Problem: find the biaxial strain in the (100) plane for which the calculated volume per atom of MnHg2S3 (I-4m2) lies within 0.02 Å³ of 23.59 Å³. Method: PBEsol, in the unnamed plane-wave code. Only the following settings are available for runs: 0, +0.5, +1 and +1.5 %.

A first calculation at 0 % yields 23.27 Å³. Here stretching a crystal usually gives it more volume. With the value so far too low, that places the next run at +1 %, and the result there is 23.48 Å³. A straight line through the last two runs reaches the target at about +1.52 %. The nearest available setting is +1.5 %, which gives 23.58 Å³. This result is close enough to the target of 23.59 Å³, and we stop here after three runs.